Using VASP 6.6.1 at the PBE level, we search for the pressure at which HfNb4N5 (I4/mmm) attains a lattice parameter c of 22.5268 Å, to within 0.0200 Å. The search is restricted to the discrete settings 0, 3, 6 and 12 GPa.

The search begins at 6 GPa, where the value is 22.4285 Å. The present value is too low. Because pressure usually shortens the lattice parameters, the appropriate next setting is 0 GPa, and this yields 22.6110 Å.

From a linear estimate through the last two points, the target should lie at roughly 2.8 GPa. At 3 GPa, the closest available setting, we obtain 22.5176 Å. This value meets the target within the tolerance, and no further calculations are required.